## Lattice parameter b of Sn2SeS (Pmn2_1) as a function of pressure

Which pressure brings the lattice parameter b of Sn2SeS (Pmn2_1) to 11.1701 Å? We accept results within 0.0300 Å. Each run is done with the unnamed plane-wave code at the rVV10 level. Runs can be done at 0, 2, 4 and 6 GPa and nowhere else. Any answer has to come from one of these settings.

Run 1 is at 0 GPa and gives 11.6950 Å. So far the result is too high. From physics, pressure usually shortens the lattice parameters. The next setting is chosen on the side this points to. 2 GPa gives 11.4700 Å. The last two runs suggest, by a straight line, a setting of about 4.7 GPa. The closest we can use is 4 GPa. It gives 11.3074 Å. A linear estimate from the last two points puts the target near 5.7 GPa. We run 6 GPa, the closest setting. It gives 11.1776 Å. That is within the tolerance of the target. The search ends here.